## Finding the pressure that gives HgCdTe2 (P3m1) a chosen volume per atom

Our question: at what pressure does the volume per atom of HgCdTe2 (P3m1) reach 34.73 Å³, within 0.10 Å³? We answer it with PW91 calculations in SIESTA 5.4.2. We can only run the calculation at a fixed set of settings. These are 0, 1, 2 and 4 GPa.

Run one, at 4 GPa, gives 33.57 Å³. We are too low at the moment. Recall that pressure lowers the volume per atom. This points us to 1 GPa, which gives 35.72 Å³. From a straight line through the last two results, we expect the target near 2.4 GPa. The nearest setting on offer is 2 GPa. There we get 34.80 Å³. That is within the tolerance, so the search ends.